The question: which of 12 crystals of space group P3m1 has a volume per atom of 9.706 Å³, within 0.800 Å³? The volume per atom is calculated with PET-MAD-S 1.6 in UPET, for one candidate at a time.

For each candidate we already have the mean atomic mass:

| candidate | mean atomic mass (u) |
|---|---|
| LiGaS2 | 35.2 |
| GaInSbAs | 95.3 |
| SiSn2Pb5 | 162.7 |
| CuAgAu4Sn6 | 139.3 |
| YAl3B2N6 | 23.0 |
| Al3As2P | 43.6 |
| Mg4SiGeO8 | 23.3 |
| ScAlIn4As6 | 81.7 |
| AlInP2 | 50.9 |
| Ga2InBi2P | 117.2 |
| GaAs3N4 | 43.8 |
| TiTa2Nb3N6 | 64.4 |

Earlier results for crystals of space group P3m1 show a pattern. Those with a higher mean atomic mass mostly have a larger volume per atom. This guides our choice.

Our first choice is LiGaS2. The calculation gives 19.996 Å³. A lower mean atomic mass should bring the value down. So we try YAl3B2N6, at 23.0 u. The result is 10.061 Å³. That matches 9.706 Å³. The search ends after two runs.